Exercise: matching a longitudinal speed of sound within a set of crystals that contain selenium

Suppose a longitudinal speed of sound of 4.149 km/s is required, within 0.090 km/s. Which of 12 crystals that contain selenium provides it? We calculate candidates one at a time, using VASP 6.6.1 with r2SCAN.

For every candidate, the mean atomic mass is known in advance:

\begin{tabular}{lr}
\hline
candidate & mean atomic mass (u) \\
\hline
Ag3AsSe4 (Pmn2\_1) & 89.30 \\
Ga2TeSe2 (I4\_1md) & 85.00 \\
Sn3PbSe3S (P4/mmm) & 104.04 \\
Pb6SeS5 (P-3m1) & 123.54 \\
Sn2SeS3 (R-3m) & 68.76 \\
Ge3SeS2 (P-3m1) & 60.16 \\
SnPb3Se4 (Cmmm) & 132.02 \\
Mg3Be2Se4S (I-4m2) & 43.89 \\
Sn3SeS2 (P-3m1) & 83.20 \\
HgSe (wurtzite) & 139.78 \\
Ga2TeSeS (Cc) & 75.62 \\
CaSe (rock salt) & 59.52 \\
\hline
\end{tabular}

To guide the choice, we use a trend from earlier results for crystals that contain selenium: those with a higher mean atomic mass mostly have a lower longitudinal speed of sound.

The first candidate is Sn3PbSe3S, whose longitudinal speed of sound comes out as 3.885 km/s. Too low, then. Next is Ag3AsSe4, whose mean atomic mass of 89.30 u is lower, and it yields 2.983 km/s. Contrary to expectation, Ag3AsSe4 takes us further from the target, a sign that mean atomic mass is not all that counts. We continue searching. As the value falls short of the target, the next candidate should have a lower mean atomic mass. This is Mg3Be2Se4S, at 43.89 u, which gives 5.374 km/s. Next, a linear estimate gives a mean atomic mass of about 67.16 u, and Sn2SeS3, with 68.76 u, is the closest candidate left. It gives 4.165 km/s. Here we have found the crystal in question, and no further run is needed.